Which strain along [001] under uniaxial stress brings the uniaxial stress of IrO2 (rutile) to 11.165 GPa, within 1.000 GPa? SCAN calculations in VASP 6.6.1 are made at several settings to find out. Runs are available only at -2, -1, +1 and +2 %.

Starting at +1 % gives a value of 5.499 GPa.

So far the value was too low. The next setting, +2 %, lies on the side indicated by the fact that more stretching needs more tensile stress. Its result was 11.103 GPa.

The target of 11.165 GPa is met within the tolerance, and the search is complete.